# A target density among crystals of four elements

Which of 12 crystals of four elements has a density of 4.971 g/cm³, within 0.100 g/cm³? To answer this, candidates are calculated one after another with r2SCAN+D3(BJ) in VASP 6.6.1.

The candidates and their known mean atomic masses are listed in the table.

```
candidate          mean atomic mass (u)
W2MoSe2S4 (Cm)                     83.3
Ga4In4Se7S (P3m1)                  82.7
GaInAsP (P3m1)                     72.6
Nb2W2TeSe7 (Pm)                   102.8
Sb6Te3Se4S2 (P-1)                  99.6
Mg3PbSe2S2 (Cmmm)                  62.8
ReW2MoS8 (P-6m2)                   75.5
WMoSeS3 (Pm)                       75.8
TaNb2ReS8 (P2/m)                   67.5
NaAg2PS4 (I-42m)                   49.7
W3MoTe4Se4 (Cm)                   122.8
ZrHf2Se2S4 (C2/m)                  81.6
```

The choice was guided by earlier results for crystals of four elements, among which those with a higher mean atomic mass mostly also have a higher density.

The first calculation, for NaAg2PS4, gives 3.787 g/cm³.

Too low, so a crystal with a higher mean atomic mass is tried: TaNb2ReS8, at 67.5 u, which gives 5.866 g/cm³.

A straight line through the last two results puts the target at a mean atomic mass of about 59.8 u. Of the remaining candidates, Mg3PbSe2S2 comes nearest (62.8 u), and it gives 4.946 g/cm³.

This is within the tolerance, and the search ended after three runs with this crystal.